# Screening crystals that contain germanium for a target mean nearest-neighbour distance

Worked exercise: from a list of 11 crystals that contain germanium, identify one with a mean nearest-neighbour distance of 2.54 Å, give or take 0.03 Å. The calculations use r2SCAN in the unnamed code and are done one by one.

For every candidate the mean atomic mass is known beforehand, as listed here.

```
candidate              mean atomic mass (u)
Si2GeC (P-4m2)                         35.2
SiGe4Sn3 (Cm)                          84.3
Ge3N4 (P31c)                           39.1
TiGe (zinc blende)                     60.2
TiPtGe (half-Heusler)                 105.2
Ge4Sn (Imm2)                           81.8
HfGe3O8 (Immm)                         43.7
SiGe5Pb4 (Imm2)                       122.0
GeSnS2 (R-3m)                          63.9
ZnCdGeS4 (Imma)                        54.1
Si2Ge3C (I-4m2)                        47.7
```

Among crystals that contain germanium, a higher mean atomic mass has mostly gone with a larger mean nearest-neighbour distance in earlier results, and this guides which candidate to try. Take ZnCdGeS4 first. Its calculated mean nearest-neighbour distance is 2.43 Å. The result is below the target. The next candidate should have a higher mean atomic mass, and GeSnS2, at 63.9 u, gives 2.77 Å. The straight line through the last pair of results reaches the target at a mean atomic mass of about 57.3 u. We therefore take TiGe, whose mean atomic mass is 60.2 u, and find 2.52 Å. That matches the target of 2.54 Å, so this crystal is the one sought.